Searching crystals that contain vanadium for a given maximum zone-centre phonon frequency without LO shift

The question is which of 15 crystals that contain vanadium has a maximum zone-centre phonon frequency without LO shift of 185.2 cm⁻¹, within 20.0 cm⁻¹. The maximum zone-centre phonon frequency without LO shift is calculated for one candidate at a time with r2SCAN in VASP 6.6.1. For each candidate we already have the mean nearest-neighbour distance from earlier calculations:

```
candidate         mean nearest-neighbour distance (Å)
V3Pb (Pm-3n)                                    2.572
V3Ge (Pm-3n)                                    2.440
VN (WC type)                                    2.058
VRh (CsCl type)                                 2.629
NbV (CsCl type)                                 2.741
VW (Cmmm)                                       2.634
V2C (CdI2 type)                                 2.021
VB (Cmcm)                                       2.007
VBO3 (R-3c)                                     1.510
TaV3C4 (Pm-3m)                                  2.127
HfVF6 (Fm-3m)                                   1.998
Mg2VGaP4 (I-4)                                  2.347
NbV3C4 (Pm-3m)                                  2.126
VAlFe2 (Heusler)                                2.450
V2CN (P4/mmm)                                   2.062
```

To choose the next candidate, it helps that for crystals that contain vanadium a larger mean nearest-neighbour distance has mostly gone with a lower maximum zone-centre phonon frequency without LO shift in earlier results.

The first candidate, V2C, gives 685.1 cm⁻¹. Too high, so the next choice is VRh, whose mean nearest-neighbour distance is larger at 2.629 Å. The result is 184.1 cm⁻¹. So this is the one, and the search ends after two runs.